**Candidate search for a given ionisation energy among films with (100) faces**

12 films with (100) faces are candidates. Goal: ionisation energy 7.46 eV within 0.20 eV. The ionisation energy of each is computed in turn with HSE06@PBE in GPAW. The crystal structures were relaxed beforehand with r2SCAN.

For each candidate, the band gap is already available from earlier calculations. Values are listed below.

| candidate | crystal structure | film | band gap (eV) |
|---|---|---|---|
| NaSbO3(100) | Pnma | 11.0 Å | 2.5 |
| ZrHfS4(100) | I-4m2 | 10.1 Å | 2.0 |
| Li2GeO3(100) | Cmc2_1 | 14.5 Å | 5.6 |
| ZnO(100) | P4_2/mnm | 11.0 Å | 2.8 |
| BeCdSn2P4(100) | I-4 | 11.3 Å | 1.5 |
| Al3As2P(100) | I-4m2 | 4.0 Å | 2.8 |
| NaBF4(100) | Cmcm | 10.2 Å | 10.2 |
| HfGeO4(100) | Cmmm | 6.5 Å | 3.4 |
| MgZn4S5(100) | Imm2 | 7.6 Å | 3.8 |
| NaMgSb(100) | P4/nmm | 11.5 Å | 1.4 |
| AlGa2As3(100) | Imm2 | 8.0 Å | 1.8 |
| GaInAg2Se4(100) | I-4 | 6.0 Å | 1.5 |

The choice relies on earlier results for films with (100) faces: where the band gap is larger, the ionisation energy is mostly higher.

First candidate: NaMgSb(100). Its ionisation energy is 4.50 eV. That is too low. Next comes a crystal with a larger band gap: Li2GeO3(100), at 5.6 eV. It gives 7.50 eV. This crystal satisfies the search for 7.46 eV. Total: two runs.